We looked for a crystal among 10 crystals of two elements whose minimum direct gap is 0.701 eV, within 0.070 eV, calculating one candidate at a time using optB86b-vdW in VASP 6.6.1. Be aware that the structures were not relaxed with the same method. The relaxation was done earlier with PBE+D3(BJ).

The table below gives the mean atomic mass of each candidate, which is known beforehand.

| candidate | structure | mean atomic mass (u) |
|---|---|---|
| Tl2O | R-3m | 141.59 |
| ZrS2 | CdI2 type | 51.78 |
| WS2 | P6_3/mmc | 82.65 |
| CuCl | zinc blende | 49.50 |
| InTe | P-6m2 | 121.21 |
| GeS2 | P4_2/nmc | 45.58 |
| GaSe | P-6m2 | 74.35 |
| SeS | P1 | 55.52 |
| CuCl | P4_2/ncm | 49.50 |
| YCl3 | C2/m | 48.81 |

Among crystals of two elements, a higher mean atomic mass has mostly gone with a smaller minimum direct gap in earlier results, and the search uses this.

First in line is ZrS2. Its minimum direct gap is 1.381 eV.

Too high, so we looked for a higher mean atomic mass. The choice is GaSe, whose mean atomic mass is 74.35 u, and the result is 0.696 eV.

This crystal is the one we were looking for, so the search stops here.